Finding a crystal with the wanted volume per atom among crystals that contain tin

Among 11 crystals that contain tin, I wanted one with a volume per atom of 23.2 Å³, to within 0.5 Å³. The volume per atom was calculated with PBE in CP2K 2026.2 for one candidate at a time. For each candidate the mean atomic mass is already known and given here.

```
candidate    structure  mean atomic mass (u)
Si2Ge3SnPbC       Pmm2                    76
Si3Ge2SnC2        Amm2                    47
Ti2V2Si3Sn          Pm                    50
Zr3Sn3N8          R-3m                    53
MgSn2PbO6       P4/mmm                    56
Ge2SnS2O4           P1                    44
SnPb3S4         P4/mmm                   109
La6SnPb         P4/mmm                   145
InCuSn2          P-6m2                   104
SrTa2SnO6       P4/mmm                    66
Li2MgGe2Sn         R3m                    50
```

The choice follows a trend seen earlier among crystals that contain tin, where a higher mean atomic mass mostly goes with a larger volume per atom. I began with SrTa2SnO6 and got 13.3 Å³. Too low. I moved to SnPb3S4, whose mean atomic mass is higher at 109 u, and got 27.1 Å³. Linear estimate: mean atomic mass of about 97 u. Nearest candidate left: InCuSn2 (104 u), result 25.1 Å³. Above the target, so I went to a lower mean atomic mass. Si2Ge3SnPbC (76 u) gives 23.4 Å³. This is the crystal I was looking for, so the search ends here.